### Identifying a crystal with a given effective hole mass among crystals of space group P4/mmm

We sought to identify which of 12 crystals of space group P4/mmm has an effective hole mass of 0.68 mₑ, to within 0.05 mₑ, by calculating the effective hole mass of one candidate at a time with PBEsol in GPAW 26.7.0.

The table below gives the band gap of every candidate as known from previous calculations.

| candidate | band gap (eV) |
|---|---|
| Tl2BrF | 1.2 |
| CsTlGe2Cl6 | 0.5 |
| Rb2CdPbBr6 | 0.5 |
| CsGeI2F | 0.5 |
| CsCdBrCl2 | 1.2 |
| SrMgS2 | 1.6 |
| Tl2SnPbF6 | 0.7 |
| SrSi2PbO6 | 1.7 |
| NaAgBr2 | 0.8 |
| TiGe3O6 | 1.8 |
| Sc2BiBrO4 | 2.1 |
| Cs2NaGaCl6 | 0.8 |

Among crystals of space group P4/mmm, earlier results show that a larger band gap generally goes with a larger effective hole mass. This trend guided the choice of candidates.

1. We began with Tl2BrF, for which the effective hole mass was calculated to be 0.30 mₑ.
2. To raise the value, a candidate with a larger band gap was selected. SrMgS2, with 1.6 eV, gave 0.43 mₑ.
3. With the result below the target, the search moved to TiGe3O6, whose band gap is larger at 1.8 eV, and obtained 1.42 mₑ.
4. Linear estimation from the two most recent results points to a band gap of about 1.7 eV. Among the remaining crystals, SrSi2PbO6, with 1.7 eV, is closest and gave 0.67 mₑ.

As the value lies within the tolerance, this is the crystal sought, found after four runs.